**Biaxial strain in the (001) plane required for a given density of La2Al2InSb (Imm2)**

Calculations with PBEsol in CP2K were used to establish at which biaxial strain in the (001) plane the density of La2Al2InSb (Imm2) comes to 6.046 g/cm³, with a tolerance of 0.010 g/cm³. Runs can be carried out at -3, -2, -1 and 0 % and at no other settings.

The first setting tested was 0 %, giving 5.905 g/cm³. Because stretching a crystal usually lowers its density, a result that is too low indicates on which side the next setting lies. -1 % was therefore run, giving 5.978 g/cm³. A straight line through the last two runs reaches the target at about -1.9 %. The nearest available setting, -2 %, gave 6.052 g/cm³. With this result inside the tolerance, the search was concluded after three runs.

The sequence of runs is reproduced in the table that follows.

```
strain (%),density (g/cm³)
0,5.905
-1,5.978
-2,6.052
```